Mean nearest-neighbour distance of ZnSiN2 (Pna2_1) as a function of thickness of a film with (100) faces

At which thickness of a film with (100) faces does the mean nearest-neighbour distance of ZnSiN2 (Pna2_1) reach 1.786 Å, within 0.003 Å? PET-OMat-S calculations in UPET 0.3.1 are used to find out. Runs are available only at 5.2, 7.9, 10.5 and 13.1 Å.

Run 1 at 5.2 Å: 1.729 Å. A run at one limit of the range gave a value that is too low. The search can only move inward from there. Next comes 7.9 Å, with a result of 1.756 Å. Moving on in the same direction to 10.5 Å gives 1.775 Å. The change was in the right direction but too small. Going further, to 13.1 Å, gives 1.786 Å. The value falls inside the tolerance, and the search ends here.